At what strain along [100] under uniaxial stress does SnSiO4 (Cmmm) reach a uniaxial stress of -3.60 GPa, within 0.70 GPa? I addressed this with a series of r2SCAN calculations in VASP. Calculations can be carried out only at the following settings: -1.6, -0.8, +0.8 and +1.6 %.

I started the search at +1.6 %, which gave 6.74 GPa. It is known that more stretching needs more tensile stress. As my value so far was too high, I moved to -0.8 %, where the calculation gave -3.57 GPa. This is close enough to -3.60 GPa to fall within the tolerance, so no further runs were needed.